### Screening crystals of four elements for a target shear modulus

We sought which of 11 crystals of four elements has a shear modulus of 18.50 GPa, within 2.00 GPa, calculating the shear modulus one candidate at a time with HSEsol in the unnamed code. Earlier calculations provide the volume per atom for every candidate, as summarized below.

| candidate | volume per atom (Å³) |
|---|---|
| LiAl2AgTe4 (I-4) | 29.422 |
| MgZnGe2As4 (I-4) | 23.136 |
| LiAl2AgSe4 (I-4) | 23.291 |
| Ga2Cu2Se3S (C2) | 20.564 |
| HfZn3Al2Ga (C2/m) | 17.700 |
| LiAl2AgS4 (I-4) | 20.045 |
| HfZn3AlGa2 (C2/m) | 17.624 |
| ZnGaCuS3 (Cm) | 18.677 |
| Ga2Cu2SeS3 (C2) | 19.033 |
| GaCuSeS (Cc) | 19.780 |
| Sr2ScRuO6 (Fm-3m) | 12.320 |

In earlier results for crystals of four elements, crystals with a larger volume per atom mostly had a lower shear modulus, which guides the selection here.

The first candidate is ZnGaCuS3, with a calculated shear modulus of 37.18 GPa. The value lies above the target, and the next candidate, MgZnGe2As4, has a larger volume per atom of 23.136 Å³. It yields 35.72 GPa. As the result is too high, LiAl2AgSe4 was taken next because of its larger volume per atom, 23.291 Å³, and it gives 19.70 GPa. As this value agrees with 18.50 GPa within the tolerance, this is the crystal sought, and the search ends here.